Question: at which share of Ge replaced by Si does the volume per atom of Pd2Ge (P-62m) reach 13.854 Å³, within 0.040 Å³? Calculations with PBEsol in the unnamed code answer it. Settings are limited to 0, 33.3, 66.7 and 100 %.

At 66.7 %, the first run gives 14.161 Å³. This is above the target. With a single run the direction is unclear, so 33.3 % is tried next: 14.494 Å³. From the last two runs, a straight line points to about 97 %. Running at the nearest setting, 100 %, gives 13.868 Å³. That is close enough to the target of 13.854 Å³, and the search stops after three runs.